Determination of the share of Rh replaced by Zn at which TiRh3 (Cu3Au type) attains a target density

For TiRh3 (Cu3Au type), the share of Rh replaced by Zn giving a density of 9.0 g/cm³, with a tolerance of 0.2 g/cm³, was searched for. The calculations were carried out at the PET-OMAD-S level using UPET 0.3.1. No runs can be carried out except at 0, 33.3, 50, 83.3 and 100 %.

Initially, 33.3 % was used, and 9.7 g/cm³ was obtained.

With the value above the target and only one run available, a second point was required. At 0 %, 10.8 g/cm³ was obtained.

According to a straight line through the last two runs, the target lies at about 54 %. The closest setting available, 50 %, gave 9.0 g/cm³.

The target of 9.0 g/cm³ is thus met within the tolerance, and the search is ended after three runs.

A record of the runs, in the order in which they were made, is given below.

| share replaced (%) | density (g/cm³) |
|---|---|
| 33.3 | 9.7 |
| 0 | 10.8 |
| 50 | 9.0 |